**Biaxial strain in the (100) plane as a means of setting the in-plane stress of BaCaMn2Bi4 (P4mm)**

For BaCaMn2Bi4 (P4mm), the question is which biaxial strain in the (100) plane brings the in-plane stress to 1.19 GPa, within 0.10 GPa. This is answered by calculations with PBEsol in VASP. Runs are limited to -2, -1, +1 and +2 %, and no intermediate settings are available.

Starting at -2 %, we obtain -1.37 GPa. So far the value is too low. It is known that more stretching needs more tensile stress. The search therefore moves to +1 %, which gives 0.63 GPa. From the last two runs, a linear estimate puts the target at roughly +1.8 %. The run at +2 %, the nearest available setting, gives 1.20 GPa. The deviation from the target is now within the tolerance. In all, three runs were made.